For W2MoO9 (P-3m1), we look for the biaxial strain in the (11-20) plane that gives a density of 6.18 g/cm³ within 0.02 g/cm³. The density is calculated with PBEsol, using VASP. The available settings are -1.2, 0, +1.2 and +2.4 %. Values between them cannot be run.

Run 1 is at 0 % and gives 6.12 g/cm³. At this point the result is too low. It is known that stretching a crystal usually lowers its density. Applying this, the next setting is -1.2 %, and the run gives 6.21 g/cm³. No available setting meets the tolerance. The settings -1.2 % and 0 % are neighbours, and the target of 6.18 g/cm³ falls between their results. Of these, -1.2 % comes closest, with 6.21 g/cm³. Linear interpolation between them places the target at about -0.8 %.